In this exercise we look among 12 crystals of two elements for one with a mean nearest-neighbour distance of 2.52 Å, within 0.03 Å. The mean nearest-neighbour distance is calculated for one candidate at a time with PET-OMat-S in UPET. The mean atomic mass of every candidate is known in advance and is given in the following table.

| candidate | mean atomic mass (u) |
|---|---|
| Si7Pb (Pm) | 50.47 |
| V2C (CdI2 type) | 37.96 |
| Sr5Si3 (I4/mcm) | 65.29 |
| Mn3S4 (Fd-3m) | 41.86 |
| CoNi3 (Cu3Au type) | 58.75 |
| SiO2 (P3_221) | 20.03 |
| Nb7Fe6 (R-3m) | 75.80 |
| Ni2Ir (I4/mcm) | 103.20 |
| NiSb (P6_3/mmc) | 90.23 |
| ZrSe (WC type) | 85.10 |
| NiCu (P4/mmm) | 61.12 |
| NbW2 (CdI2 type) | 153.53 |

We can guide the search with a trend seen in earlier results for crystals of two elements: where the mean atomic mass is higher, the mean nearest-neighbour distance is mostly larger as well.

We start with Sr5Si3, whose mean nearest-neighbour distance comes out as 3.10 Å. Too high. A crystal with a lower mean atomic mass should bring us closer, so we try SiO2 with 20.03 u, which gives 1.63 Å. A straight line through the last two results puts the target at a mean atomic mass of about 47.43 u. Nearest remaining: Si7Pb (50.47 u), which gives 2.40 Å. A straight line through the last two results puts the target at a mean atomic mass of about 55.21 u. Of the candidates left, CoNi3 is closest, at 58.75 u. It gives 2.48 Å. From the last two results, a linear estimate gives a mean atomic mass of roughly 62.89 u. Among the candidates left, NiCu is nearest with 61.12 u. The result is 2.51 Å. With this result the search is over, because this crystal is the one being sought.